The question is which of 13 crystals that contain magnesium reaches a band gap of 0.4 eV, with a tolerance of 0.1 eV. Candidates are calculated individually with LDA in GPAW 26.7.0 with local orbitals. The calculations use geometries relaxed earlier with r2SCAN. Known values of mean atomic mass for all candidates are listed here.

| candidate | mean atomic mass (u) |
|---|---|
| MgCu2SnS4 (I-4) | 49.79 |
| Mg2SeS (I-42d) | 39.91 |
| Mg2SeS (P-4m2) | 39.91 |
| MgHg3Te4 (P-43m) | 142.06 |
| Mg2SiGeO6 (Cc) | 24.53 |
| Mg2BeCd2HgTe6 (Pm) | 104.05 |
| MgTe (zinc blende) | 75.95 |
| MgCdHgTe3 (Imm2) | 120.02 |
| Mg3HgTe4 (P-43m) | 97.99 |
| MgBeGe2As4 (I-4) | 59.78 |
| MgBePb2As4 (I-4) | 93.43 |
| MgGeO2 (Pnma) | 32.23 |
| MgZnO2 (Cm) | 30.42 |

The candidates are crystals that contain magnesium. For such crystals that contain magnesium, earlier results link a higher mean atomic mass with a smaller band gap in most cases. The choice relies on this link.

Starting with MgTe, the result is 2.1 eV.

To bring the value down, MgHg3Te4 is calculated next, with a higher mean atomic mass of 142.06 u. It yields 0.0 eV.

Joining the two most recent results by a straight line indicates a mean atomic mass of about 129.47 u. Among those left, MgCdHgTe3 (120.02 u) lies nearest and gives 0.4 eV.

The value falls inside the tolerance. This is the crystal the search was for.